At which share of Si replaced by Ge does the formation energy of W2MoSi6 (C222) reach −0.28 eV/atom, within 0.02 eV/atom? I ran PBE calculations in GPAW to find out. The runs are limited to the following settings: 0, 16.7, 50, 83.3 and 100 %.

First run at 83.3 %: 0.01 eV/atom.
Above target. To see which way to go, the next run is at 16.7 %, with −0.25 eV/atom.
That moved toward the target but fell short. The next run, at 0 %, gives −0.33 eV/atom.
This search ends without a match. The target, −0.28 eV/atom, falls between the results for the neighbouring settings 0 % and 16.7 %, and neither is close enough. 16.7 % comes nearest, with −0.25 eV/atom. A linear estimate puts the target at roughly 10 %.